The search looked for a formation energy of −0.70 eV/atom, within 0.05 eV/atom, among 13 crystals that contain tellurium. Each candidate was calculated in turn in GPAW at the r2SCAN level.

The following table gives the known mean atomic mass of each candidate.

| candidate | mean atomic mass (u) |
|---|---|
| Mg3Zn3TeS5 (P3m1) | 46 |
| Ag3SbTe4 (C2/m) | 119 |
| AgBiTe2 (P4/mmm) | 143 |
| Mg6TeSe3S2 (Pm) | 48 |
| Zn4Te2SeS (Pmm2) | 78 |
| Zn3HgTe2Se2 (Pm) | 101 |
| AlGaCuAgTe4 (I-4) | 97 |
| CdHgTeSe (Pmm2) | 130 |
| Cd3SnTe2Se2 (C2/m) | 109 |
| Bi3AsTe5Se (Cm) | 142 |
| MgSnPbTe3 (P3m1) | 122 |
| NiTeSe (P3m1) | 88 |
| Zr6GaTe2 (P-62m) | 97 |

In earlier results for crystals that contain tellurium, those with a higher mean atomic mass tended to have a higher formation energy. Candidates were chosen with this in mind. First, MgSnPbTe3 was taken, giving a formation energy of −0.56 eV/atom. A candidate with a lower mean atomic mass was needed because the result was too high. Cd3SnTe2Se2, with 109 u, gave −0.47 eV/atom. Against expectation, Cd3SnTe2Se2 moved the result away from the target, showing that the mean atomic mass did not settle the matter. To bring the value down, NiTeSe was calculated next, its mean atomic mass being 88 u and thus lower. The result was −0.28 eV/atom. The value for NiTeSe ran against the rule of thumb. The mean atomic mass was therefore not the only factor. A candidate with a lower mean atomic mass was needed because the result was too high. Mg6TeSe3S2, with 48 u, gave −1.44 eV/atom. Drawing a straight line through the previous two results pointed to a mean atomic mass of about 74 u. Among those left, Zn4Te2SeS (78 u) was closest. Its result was −0.71 eV/atom. The crystal therefore met the requirement, and the search stopped here.